Volume per atom of LiNbO3 (R3c) as a function of biaxial strain in the (11-20) plane

At which biaxial strain in the (11-20) plane does the volume per atom of LiNbO3 (R3c) reach 10.932 Å³, within 0.040 Å³? We answer this with calculations using PBEsol in VASP 6.6.1. The available settings are -3, -1.5, 0, +1.5 and +3 %. Values between them cannot be run.

The first run, at 0 %, gives 10.506 Å³. The next run uses +1.5 % and gives 10.721 Å³. This choice follows from two facts: the value so far is too low, and stretching a crystal usually gives it more volume. A linear estimate from the last two runs puts the target near +3.0 %. We use the closest available setting, +3 %. It gives 10.943 Å³. This lies within the tolerance around the target, and the search is complete after three runs.